The question is at which share of Ti replaced by Hf the band gap of ZrTi3O8 (Pm) comes to 2.91 eV, within 0.08 eV. It was answered by calculations with LDA using VASP 6.6.1. Only the values 0, 33.3, 66.7 and 100 % can be sampled in the calculations.

The calculation at 33.3 %, the first of the series, gave 3.33 eV. The result exceeds the target. Since one run cannot indicate the direction, a further run was made at 0 %, which yielded 2.95 eV. As this falls within the tolerance, no further settings were examined.